## Selecting from crystals that contain nitrogen by Debye temperature

This search aims to identify, among 12 crystals that contain nitrogen, one whose Debye temperature equals 473.0 K within 10.0 K. The Debye temperature of each candidate is computed individually with PBE in the unnamed code.

For each candidate, the volume per atom has already been calculated. The values are as follows.

```
candidate	volume per atom (Å³)
Y2CN (R-3m)	15.6
ZrHfN2 (Pmmn)	12.0
Si3Ge2SnN8 (Pm)	12.2
Hf3Ge3N8 (P-6)	15.0
ZrTiN2O (Cc)	11.8
Y2Al2GaInN6 (P1)	13.8
Ti2Nb3N5 (R-3m)	10.3
TiTaN2 (R-3m)	10.2
Sc3GaIn2N6 (R3)	14.5
Al5InN6 (P31m)	11.4
GaAlN2 (P-4m2)	11.2
NbMo3C2N2 (P3m1)	10.5
```

For crystals that contain nitrogen, the Debye temperature is mostly lower where the volume per atom is larger, according to earlier results. This relation informs the selection. For GaAlN2, the first candidate, the result is 721.1 K. To bring the result down, a candidate with a larger volume per atom is needed. The next calculation is for Hf3Ge3N8, with a volume per atom of 15.0 Å³, and gives 322.7 K. A linear estimate through the last two points indicates a volume per atom of about 13.6 Å³ for the target. The remaining candidate nearest to this is Y2Al2GaInN6, at 13.8 Å³, which gives 475.4 K. The crystal thus meets the target of 473.0 K, and the search concludes.